For WMoS4 (single layer), we look for the biaxial strain in its plane at which the electron affinity comes to 4.62 eV, within 0.03 eV. Each run is a calculation with PBEsol in VASP 6.6.1. Calculations are available only at the following settings: 0, +1, +2 and +4 %.

The search begins at 0 %, where the result is 4.01 eV. Since the first run already sat at one end of the range of settings and its value was too low, the remaining candidates all lie on one side of it. Of these, +1 % comes next, and it gives 4.15 eV.

Taking the last two runs and joining them with a straight line, we expect the target at roughly +4.4 %. The closest available setting, +4 %, gives 4.62 eV. The result lies within the tolerance, so no further runs are needed.

The following table gathers every run from this section, in the order in which it was performed.

| strain (%) | electron affinity (eV) |
|---|---|
| 0 | 4.01 |
| 1 | 4.15 |
| 4 | 4.62 |